**Dependence of the Poisson's ratio of MgO (rock salt) on share of Mg replaced by Cd**

The task is to locate the share of Mg replaced by Cd for which the Poisson's ratio of MgO (rock salt) equals 0.21, with a tolerance of 0.01. All runs use SevenNet-l3i5 in SevenNet 0.13.0. Calculations are available only at 0, 25, 50, 75 and 100 %, so the question can be answered only for these settings.

At 25 %, the initial calculation yields 0.29. This is above the target, and a single run does not show in which direction to move, so a second run is made at 75 %. It gives 0.33. Because the last change led away from the target, the next setting, 0 %, lies on the other side. It gives 0.20. That value is acceptable, and the search is complete. By interpolation between the runs, the value of exactly 0.21 corresponds to about 2.8 %.